On finding a specified formation energy among crystals of space group P-62m that contain tin

One of 9 crystals of space group P-62m that contain tin is to be identified whose formation energy comes to −0.5948 eV/atom, within 0.0700 eV/atom. The candidates are calculated in turn with SevenNet-0 in SevenNet.

Values of the volume per atom are available for every candidate from prior calculations. They are given in the table.

\begin{tabular}{lr}
\hline
candidate & volume per atom (Å³) \\
\hline
Zn2SnF6 & 14.572 \\
Mg2SnF6 & 13.956 \\
ScCdSn & 23.536 \\
ZrNiSn & 18.045 \\
V10Si3Sn3 & 15.187 \\
Hg2SnF6 & 17.003 \\
Zr10Al3Sn3 & 22.192 \\
ScAgSn & 21.785 \\
HfRhSn & 19.223 \\
\hline
\end{tabular}

Within crystals of space group P-62m that contain tin, those with a larger volume per atom have in earlier results mostly shown a higher formation energy. The next candidate is chosen with this in mind.

For ScAgSn, the first candidate, the calculation gives −0.4850 eV/atom. The result exceeds the target. The next candidate is therefore HfRhSn, whose volume per atom is smaller at 19.223 Å³. Its result is −0.5663 eV/atom. The search ends with HfRhSn, which gives −0.5663 eV/atom and thus meets the target of −0.5948 eV/atom.